## Search over pressure for a target lattice parameter b in Ge5Sn (Cm)

Calculations with PBEsol in GPAW 26.7.0 were run to find the pressure that brought the lattice parameter b of Ge5Sn (Cm) to 4.063 Å within 0.002 Å. Only the settings 0, 0.5, 1, 1.5 and 2 GPa were available for runs.

The search started at 1.5 GPa, which gave 4.073 Å. Because pressure usually shortens the lattice parameters, and because the value so far was too high, the search continued with 2 GPa. This run gave 4.062 Å. This was within the tolerance, and the search ended after two runs.